# Finding among crystals that contain silicon a crystal with a target mean nearest-neighbour distance

Using PET-OMAD-S in UPET 0.3.1, we calculated the mean nearest-neighbour distance of one candidate at a time, looking among 12 crystals that contain silicon for a value of 2.629 Å within 0.040 Å. Before any runs were made, the mean atomic mass of every candidate was available, and the table listed it.

<table>
<tr><th>candidate</th><th>mean atomic mass (u)</th></tr>
<tr><td>Ca3SiO (Imma)</td><td>32.9</td></tr>
<tr><td>Ca2TiSiO6 (Fm-3m)</td><td>25.2</td></tr>
<tr><td>CsKSiF6 (F-43m)</td><td>34.9</td></tr>
<tr><td>Zr3Si5C8 (P-4)</td><td>31.9</td></tr>
<tr><td>Mg8SiGe3 (Pm-3m)</td><td>36.7</td></tr>
<tr><td>SiGe5Pb4 (Imm2)</td><td>122.0</td></tr>
<tr><td>Ti4IrW3Si8 (Pm)</td><td>72.5</td></tr>
<tr><td>Si2SnN4 (P2_1/m)</td><td>33.0</td></tr>
<tr><td>HfW3Si4 (Pmm2)</td><td>105.3</td></tr>
<tr><td>Si5Sn (Imm2)</td><td>43.2</td></tr>
<tr><td>Ca2GaSi (Amm2)</td><td>44.5</td></tr>
<tr><td>TiSi5N8 (F-43m)</td><td>21.5</td></tr>
</table>

Earlier data on crystals that contain silicon showed a higher mean atomic mass mostly paired with a larger mean nearest-neighbour distance. The next candidate was chosen with this in mind.

We began with Si5Sn and obtained 2.384 Å. The last value fell short of the target, so Ti4IrW3Si8, with its higher mean atomic mass of 72.5 u, was calculated next, giving 2.472 Å. Since the value was below the target, the search moved to a higher mean atomic mass with HfW3Si4, at 105.3 u, which gave 2.523 Å. The value lay below the target, so the search moved to a higher mean atomic mass. For SiGe5Pb4, with 122.0 u, the calculation gave 2.608 Å. With the value inside the tolerance around the target of 2.629 Å, this crystal was the answer, found after four runs.